## Crystals that contain cadmium: crystal with a given Debye temperature

Question: which of the 12 crystals that contain cadmium has a Debye temperature of 416.2 K, within 10.0 K? The Debye temperature is calculated with MACE-MPA-0 in MACE 0.3.16, one candidate at a time. Earlier calculations give the following values of mean nearest-neighbour distance for the candidates.

```
candidate     structure  mean nearest-neighbour distance (Å)
MgCdSi2As2P2         C2                                 2.38
Be2Cd4Se3S3        P3m1                                 2.40
ZnCdHgTe3            Cm                                 2.75
Cd3Ni2Ag2Sn3         Pm                                 2.71
Mg2CdSe2S        Cmc2_1                                 2.53
CdSiH2O4             Pm                                 1.40
Be3CdTe3Se         Pmm2                                 2.43
Zn3CdSeS3          Amm2                                 2.42
Li6CdO4        P4_2/nmc                                 1.98
MgZn2CdO4          Amm2                                 2.02
HfCd4SnO8          P2/m                                 2.15
AlCdNO           Pmc2_1                                 1.93
```

In earlier results for crystals that contain cadmium, the Debye temperature is mostly lower where the mean nearest-neighbour distance is larger. This is used to select among the candidates. The first candidate is Cd3Ni2Ag2Sn3. Its Debye temperature: 190.7 K. Since the last result is too low, the next candidate has a smaller mean nearest-neighbour distance: MgZn2CdO4, at 2.02 Å, giving 325.4 K. The last two results, joined by a straight line, place the target near a mean nearest-neighbour distance of 1.55 Å. CdSiH2O4, with 1.40 Å, comes nearest and gives 581.9 K. Linear estimate from the last two results: mean nearest-neighbour distance about 1.80 Å. Closest remaining candidate: AlCdNO, at 1.93 Å. Result: 421.2 K. The target is 416.2 K, and this crystal meets it. Total: four runs.